## Searching crystals of three elements for a wanted longitudinal speed of sound

Which of 8 crystals of three elements has a longitudinal speed of sound of 5.74 km/s, within 0.06 km/s? The longitudinal speed of sound was calculated with PET-OMat-S in UPET 0.3.1, one candidate at a time. The table below gives the mean atomic mass of each candidate, which is known beforehand.

| candidate | mean atomic mass (u) |
|---|---|
| TaCo2Mo (Cmmm) | 99 |
| GdFe2Ge2 (I4/mmm) | 83 |
| TiTa3Si2 (Fmm2) | 108 |
| FeCo2Ni3 (C2/m) | 58 |
| Mg7Te5Se2 (R3m) | 69 |
| Sc5Ga2N7 (R-3m) | 33 |
| FeNi2Pt2 (Imm2) | 113 |
| LaOs3Sn2 (P6/mmm) | 158 |

Among crystals of three elements, a higher mean atomic mass has mostly gone with a lower longitudinal speed of sound in earlier results, and the search uses this.

The search begins with TaCo2Mo, which gives 5.19 km/s. The value falls short, which points to a crystal with a lower mean atomic mass. Next is GdFe2Ge2 (83 u), giving 4.58 km/s. With GdFe2Ge2 the value went the wrong way, contrary to the rule of thumb. Clearly the mean atomic mass does not decide everything, and the search goes on. Since the value is too low, the next candidate should have a lower mean atomic mass. That is FeCo2Ni3, at 58 u, and it yields 5.70 km/s. The search is finished: this is the crystal that was sought, found after three runs.